# A target minimum direct gap among crystals of three elements

The question here is which of 10 crystals of three elements has a minimum direct gap of 3.26 eV, within 0.10 eV. We calculate the minimum direct gap for one candidate at a time, using PBEsol in SIESTA. Structural relaxation was done beforehand with rev-vdW-DF2.

The table below lists the mean atomic mass of each candidate, which is already known.

| candidate | structure | mean atomic mass (u) |
|---|---|---|
| AgBiS2 | P3m1 | 95.2 |
| MgIn2H8 | P-3m1 | 23.8 |
| GeSnSe2 | P2_1/m | 87.3 |
| MgGa2H8 | P-3m1 | 15.6 |
| Sc2Ge2Te5 | P-3m1 | 97.0 |
| MgB2H8 | P-3m1 | 4.9 |
| GaInSe2 | Cm | 85.6 |
| MoTeSe | P-6m2 | 100.8 |
| MgSnO2 | Pm | 43.8 |
| Sc4GeTe7 | P-3m1 | 95.5 |

In crystals of three elements, as earlier results show, the minimum direct gap mostly decreases as the mean atomic mass becomes higher. This served as our guide in the search.

For AgBiS2, the first candidate, the calculated minimum direct gap is 1.49 eV. The last result falls short, so we go to MgSnO2, where the mean atomic mass is lower (43.8 u). The calculation gives 1.71 eV. The result is below the target. We therefore pick MgB2H8, whose mean atomic mass is lower at 4.9 u, and obtain 4.45 eV. A straight-line estimate through the latest two results gives a mean atomic mass of about 21.8 u. Of the candidates not yet calculated, MgIn2H8 lies nearest, at 23.8 u, and yields 3.32 eV. This crystal is the one the search was after. Finding it took four runs in total.